## Tuning the net spin moment per atom of Hf3Ti2Ga3 (P6_3/mcm) by biaxial strain in the (0001) plane

Problem: for Hf3Ti2Ga3 (P6_3/mcm), which biaxial strain in the (0001) plane brings the net spin moment per atom to 0.007 μB within 0.004 μB? Each trial is a PBEsol calculation in VASP. Runs are possible only at -1.6, -0.8, 0, +0.8 and +1.6 %.

We begin at 0 % and obtain 0.082 μB. The value is above the target, but one point gives no direction. A second run at +1.6 % gives 0.008 μB. This is within the tolerance, and the search stops here, after two runs.